# Adjusting the share of Ni replaced by Co to obtain the required density of states near the Fermi level in MnNi6Pt (Fm-3m)

The aim is to find the share of Ni replaced by Co at which the density of states near the Fermi level of MnNi6Pt (Fm-3m) reaches 1.412 states/eV per atom, to within 0.010 states/eV per atom. This is answered with WC calculations in FLEUR MaX-R8.1. The geometries used here are not relaxed with the same method as the properties. They come from an earlier relaxation with PBEsol. The available runs are restricted to 0, 33.3, 66.7, 83.3 and 100 %.

The search begins at 0 %, where the value is 1.190 states/eV per atom.
The first run was made at one end of the range of settings, and its value came out too low. Only settings on one side of it therefore remain, so 66.7 % was run next, giving 1.265 states/eV per atom.
The change was in the right direction but too small. A run further along, at 100 %, gives 1.410 states/eV per atom.
With this the target of 1.412 states/eV per atom is met to within tolerance, and no further runs are needed.